Our question concerns Ca3Au8 (Im-3m): what pressure brings its volume per atom to 22.467 Å³, give or take 0.100 Å³? To find out, we run MACE-MPA-0 calculations in MACE 0.3.16. For this task, the runs have been set up at 0, 1.5, 3, 4.5 and 6 GPa and at no other settings.

At 3 GPa, where we start, the calculation gives 21.953 Å³. Since the value is too low and pressure lowers the volume per atom, there is no need to test settings on the other side. The next run, at 0 GPa, produces 23.318 Å³. A straight line through the last two runs reaches the target at about 1.9 GPa. The nearest available setting is 1.5 GPa, and it gives 22.527 Å³. Since the value now falls within the tolerance, no further runs are needed, and the search finishes after three runs.

For reference, all of these runs are collected in the following table in the order they were made.

| pressure (GPa) | volume per atom (Å³) |
|---|---|
| 3 | 21.953 |
| 0 | 23.318 |
| 1.5 | 22.527 |